The aim was a minimum direct gap of 2.245 eV for MgZnSn2O6 (R3), to within 0.010 eV, by adjusting the pressure. The calculations used PBEsol in Quantum ESPRESSO. Runs are possible at 0, 2, 4, 6 and 8 GPa and at no other settings.

At 0 GPa, the calculation gives 2.086 eV.
With the first run at the end of the available range giving a value that is too low, all remaining settings lie on one side of it. Of these, 2 GPa is tried next and gives 2.140 eV.
Drawing a straight line through the two most recent points puts the target near 5.9 GPa, so the next run is at 6 GPa, the closest setting available, and it yields 2.241 eV.
This lies within the tolerance, so the search ends here.